At which biaxial strain in the (0001) plane does the minimum direct gap of AlN (wurtzite) come to 3.76 eV, within 0.04 eV? Calculations with WC in Elk 10.4.9 give the answer. All crystal structures were first relaxed with PBE, and the calculations were then done on those structures. Calculations are available only at the following settings: -2, -1, 0, +1 and +2 %.

The search begins with a run at 0 %. The result is 3.95 eV. Too high. Since one point says nothing about the direction, we make a second run at -1 %, which gives 4.15 eV. A straight line through the two latest points meets the target at roughly +1.0 %, so the next run is at the nearest available setting, +1 %. It yields 3.75 eV. This is within the tolerance, so the search stops here.